A search among crystals that contain sodium for a crystal with a given volume per atom

We look for a crystal among 10 crystals that contain sodium whose volume per atom is 14.05 Å³, to within 0.20 Å³. Each candidate is calculated separately with PBE+U, using VASP. For every candidate, the mean atomic mass is known beforehand. It is given in the following table.

\begin{tabular}{lrr}
\hline
candidate & structure & mean atomic mass (u) \\
\hline
Na4LuCrO5 & Cmcm & 36.27 \\
Na2MnPdF7 & Imma & 30.94 \\
Na3NiAgO3 & Cc & 35.44 \\
NaMn2O4 & Pnma & 28.12 \\
NaFeF3 & Cmcm & 27.17 \\
Na2MnTlF7 & Ima2 & 39.84 \\
Na3NiAg3O4 & P6\_3mc & 46.84 \\
Na3V2MnO6 & P-1 & 26.82 \\
BaNaFeF6 & P-31c & 36.68 \\
NaTi2V6O13 & P1 & 28.74 \\
\hline
\end{tabular}

Previous results for crystals that contain sodium suggest a rule we can use here: a higher mean atomic mass mostly comes with a larger volume per atom. We pick candidates accordingly.

1. The first candidate is NaTi2V6O13. Its volume per atom comes out as 11.62 Å³.
2. Too low. The next candidate should have a higher mean atomic mass, so we take Na3NiAgO3, whose mean atomic mass is 35.44 u. Result: 15.40 Å³.
3. The last two results, on a straight line, point to a mean atomic mass of roughly 33.05 u. Among those left, Na2MnPdF7 is closest (30.94 u). Result: 14.17 Å³.

Hence this crystal is the one we set out to find, and the search ends.